**Ta6MnCoC8 (C2/m): solving for the biaxial strain in the (100) plane at a wanted mean nearest-neighbour distance**

For Ta6MnCoC8 (C2/m), I searched for the biaxial strain in the (100) plane that gives a mean nearest-neighbour distance of 1.883 Å within 0.001 Å, using MACE-MPA-0 in MACE 0.3.16. The setting can only take the values -1, 0, +1 and +2 %.

At 0 % the result is 1.872 Å. The last value is too low, and stretching a crystal usually moves its atoms apart. The next setting is therefore +1 %, with a result of 1.883 Å. This meets the target within the tolerance. Total: two runs.